To find which of 12 crystals of two elements has an isotopically pure lattice thermal conductivity at 300 K of 31.91 W/(m K) within 3.00 W/(m K), I calculated the isotopically pure lattice thermal conductivity at 300 K for one candidate at a time with PBEsol in VASP.

Earlier calculations give the following Debye temperatures for the candidates:

| candidate | structure | elastic Debye temperature (K) |
|---|---|---|
| MgTe | rock salt | 290.58 |
| Si3Ge | R3m | 522.15 |
| Li2S | antifluorite | 593.50 |
| Al2O3 | Cmc2_1 | 577.38 |
| HfO2 | I4_1/amd | 340.98 |
| BeS | zinc blende | 713.50 |
| GeO2 | I4_1/amd | 610.07 |
| SiSe2 | I-42d | 218.09 |
| RuSi | P2_13 | 515.84 |
| SnS2 | I-42d | 153.42 |
| K2S | antifluorite | 240.94 |
| RuP2 | Pnnm | 655.95 |

A rule of thumb from earlier work on crystals of two elements: where the Debye temperature is higher, the isotopically pure lattice thermal conductivity at 300 K is mostly higher. This guides the choice here.

I started with K2S, which gives 3.76 W/(m K). The result is below the target, so I moved to a crystal with a higher Debye temperature, namely HfO2 (340.98 K). That gives 16.26 W/(m K). Fitting a straight line to the last two results gives a Debye temperature of about 466.23 K. The remaining candidate closest to that is RuSi (515.84 K), and it comes out at 15.73 W/(m K). That goes against the rule of thumb: RuSi is further from the target, so the Debye temperature alone doesn't decide it. We are below the target, so I chose Al2O3, which has a higher Debye temperature (577.38 K). The calculation gives 25.56 W/(m K). A straight line through the last two results puts the target at a Debye temperature of about 617.13 K. Of the remaining candidates, GeO2 comes nearest (610.07 K), and it gives 32.24 W/(m K). So this crystal is the one, found after five runs.